The search covers 8 crystals of space group P1 that contain sulfur. Target: a band gap of 0.85 eV, within 0.01 eV. Each run is one r2SCAN+rVV10 calculation in VASP 6.6.1 for one candidate. We already know the mean nearest-neighbour distance of every candidate from earlier calculations. Here they are.

```
candidate   mean nearest-neighbour distance (Å)
Ge2SeS                                    2.457
Re2S4Cl5                                  2.176
Ge4Sn4Se7S                                2.580
Ge4Sn4SeS7                                2.485
Sn4SeS3                                   2.630
Sn8Se5S3                                  2.669
W3Te4S2                                   2.548
Sn8Se7S                                   2.709
```

In crystals of space group P1 that contain sulfur, mean nearest-neighbour distance and band gap mostly move in opposite directions: a larger mean nearest-neighbour distance goes with a smaller band gap. Earlier results show this, and we use it here.

The first candidate is Ge4Sn4Se7S. Its band gap comes out at 1.06 eV.

This is too high. So the next crystal should have a larger mean nearest-neighbour distance. We take Sn8Se7S, with mean nearest-neighbour distance 2.709 Å. It gives 0.76 eV.

From a straight line through the two most recent points, a mean nearest-neighbour distance of about 2.670 Å is expected to meet the target. Among those left, Sn8Se5S3 (2.669 Å) is nearest, and its result is 0.86 eV.

That matches the target. The search stops here.